## The band gap across crystals of space group C2/c: a search for a set value

The task is to find which of 11 crystals of space group C2/c has a band gap of 3.666 eV, within 0.200 eV. The band gap is calculated for one candidate at a time with PBEsol in CP2K. The crystal structures had been relaxed beforehand with r2SCAN.

The candidates and their known mean atomic mass are listed below.

```
candidate	mean atomic mass (u)
PtP2	86
RhRu2	102
BaN2	55
CdSi2SnO6	38
CaMgSi2O6	22
YSc2In2N5	48
AgSbS2	73
SiGe2	58
YTaO4	56
Cd2As3I	96
Al2SiO5	20
```

Within crystals of space group C2/c, earlier results associate a higher mean atomic mass mostly with a smaller band gap, which guides the choice.

1. The first calculation, for PtP2, gives 0.000 eV.
2. This is below the target, so a crystal with a lower mean atomic mass is taken next: CdSi2SnO6, with a mean atomic mass of 38 u. It gives 2.895 eV.
3. Joining the two latest results by a straight line gives a mean atomic mass of roughly 25 u for the target. Among those left, CaMgSi2O6, with 22 u, lies nearest. Its result is 5.030 eV.

The search ends without a match. Given the results so far and the rule that guided the search, the wanted crystal should have a mean atomic mass between 22 u and 38 u, yet none of the untried candidates falls in that interval. The closest result was that of CdSi2SnO6, at 2.895 eV.